Finding the pressure that gives TaVO5 (Pm) a chosen minimum direct gap

For TaVO5 (Pm), we search for the pressure that brings the minimum direct gap to 2.813 eV, accepting any result within 0.020 eV. All runs use G0W0@PBE in VASP. The atomic positions and cell shapes had already been relaxed with PBE, not with the method used for these calculations. Runs are available at 0, 5, 10, 15 and 20 GPa and at no other settings.

The first run, at 15 GPa, gives 2.736 eV.

This is too low. With a single run we cannot tell which direction to move, so a second run is made at 20 GPa. It gives 2.821 eV. The result is close enough to the target of 2.813 eV, and no further runs are needed.